### Selecting from crystals of space group Pm-3m by Debye temperature

Here we search 10 crystals of space group Pm-3m for a Debye temperature of 329.5 K within 10.0 K. We run PET-OMat-S+D3(BJ) calculations in UPET 0.3.1, one candidate after the other. The table below lists the volume per atom of each candidate, taken from earlier calculations.

```
candidate	volume per atom (Å³)
Mg3ZnO4	9.5
Sr4Se3S	29.3
Sr4SeS3	27.7
Ca3BiCl3	30.4
LaLu3N4	14.5
Sr3SbCl3	34.8
Sr3AsCl3	31.6
K8SeS3	33.9
La3LuN4	17.1
K8Se3S	35.8
```

Earlier results for crystals of space group Pm-3m suggest a trend: a larger volume per atom usually comes with a lower Debye temperature. The choice of candidates follows this trend.

Our first calculation is for K8SeS3, with a result of 213.4 K. The result is below the target, so the next candidate should have a smaller volume per atom. We take Sr4SeS3, whose volume per atom is 27.7 Å³, and get 316.3 K. We fell short, so next comes LaLu3N4, whose volume per atom of 14.5 Å³ is smaller. Its result is 455.9 K. To bring the result down, we pick a crystal with a larger volume per atom, namely La3LuN4 at 17.1 Å³. The calculation gives 407.8 K. After four runs, the search ends without a match. The results so far, together with the rule that guided the search, place the wanted crystal at a volume per atom between 17.1 Å³ and 27.7 Å³, but none of the untried candidates falls in that range. The closest result was that of Sr4SeS3, at 316.3 K.